Here the search is over 11 crystals of space group Cm for a volume per atom of 16.068 Å³, allowing 0.800 Å³. The calculations are done one at a time with r2SCAN in VASP 6.6.1.

Each candidate's mean atomic mass is known beforehand and shown below.

| candidate | mean atomic mass (u) |
|---|---|
| Ge3Sn | 84.15 |
| LaSc5Al2O12 | 30.48 |
| InBiO3 | 74.36 |
| CaMg2CdO4 | 33.14 |
| MgZnTe2 | 86.22 |
| Ta3NbO10 | 56.84 |
| Zr3Hf3S2N6O | 64.89 |
| GaIn5Sb5As | 110.63 |
| Sc3Al4GaN8 | 26.54 |
| AlGa2In3As2P4 | 65.39 |
| LaYO3 | 55.16 |

Earlier results for crystals of space group Cm suggest that a higher mean atomic mass usually goes with a larger volume per atom, and we use that to guide the choice.

I started with Sc3Al4GaN8, whose volume per atom comes out as 11.924 Å³. Too low, so the next choice is CaMg2CdO4, whose mean atomic mass is higher at 33.14 u. The result is 14.361 Å³. That is too low, so the next candidate should have a higher mean atomic mass: Ta3NbO10, with 56.84 u. It gives 13.851 Å³. The result for Ta3NbO10 moved away from the target, against the rule of thumb, so the mean atomic mass is not the only thing that matters here. Since the result is too low, I moved to a crystal with a higher mean atomic mass, namely Zr3Hf3S2N6O (64.89 u), which gives 13.504 Å³. Zr3Hf3S2N6O does not follow the rule of thumb: its result is further from the target. So other factors besides the mean atomic mass play a role. Since the result is too low, I moved to a crystal with a higher mean atomic mass, namely InBiO3 (74.36 u), which gives 16.203 Å³. That is within tolerance, so this crystal is the answer to the search.